Which of 13 crystals that contain iron has a volume per atom of 14.74 Å³, within 0.50 Å³? The volume per atom is computed one candidate at a time with PBE in VASP. Candidates and their known mean atomic mass:

| candidate | structure | mean atomic mass (u) |
|---|---|---|
| MnFePd6 | P4/mmm | 94 |
| V2Mn2Fe11Ge5 | R-3m | 59 |
| AlFe2O4 | spinel | 29 |
| FeNi2Pt | P3m1 | 92 |
| Tb12Cd3Fe2 | I4/mmm | 139 |
| Fe2CoNiB2 | Fmm2 | 42 |
| VFeO4 | I-4m2 | 28 |
| MgSc2FeSn3 | Pnma | 75 |
| SmZn2Fe9 | P6_3/mmc | 65 |
| Mn4Fe8Si3Ge | R3m | 51 |
| Y2Ga3Fe14C2 | C2/m | 57 |
| MnAl12Fe | Amm2 | 31 |
| CdFe4PbB4 | Cmmm | 59 |

Going by past results for crystals that contain iron, those with a higher mean atomic mass mostly show a larger volume per atom, and the candidate is chosen accordingly.

First up: CdFe4PbB4, giving 11.19 Å³. As the value fell short of the target, FeNi2Pt, whose mean atomic mass is higher at 92 u, was calculated next and gave 12.66 Å³. Linear estimate: the target sits at a mean atomic mass near 139 u. Of the remaining candidates, Tb12Cd3Fe2 (139 u) is closest, giving 27.44 Å³. A linear estimate from the last two points gives a mean atomic mass of about 99 u. MnFePd6 (94 u) is nearest and gives 14.86 Å³. That is the one, so no further candidates need to be checked.